The share of O replaced by S is varied until the lattice parameter c of TaNbW2O8 (Cmm2) comes to 5.91 Å, within 0.05 Å. The runs use PET-MAD-S 1.6 in UPET 0.3.1. Only 0, 25, 62.5, 87.5 and 100 % are possible as settings for the runs.

The first setting is 87.5 %, and it gives 6.59 Å. The result is too high, but a single run does not show the direction. The next run, at 62.5 %, gives 6.33 Å. Drawing a straight line through the last two results puts the target near 22 %. The next run is at 25 %, the nearest setting available, and gives 5.90 Å. This is within the tolerance, and the search ends after three runs.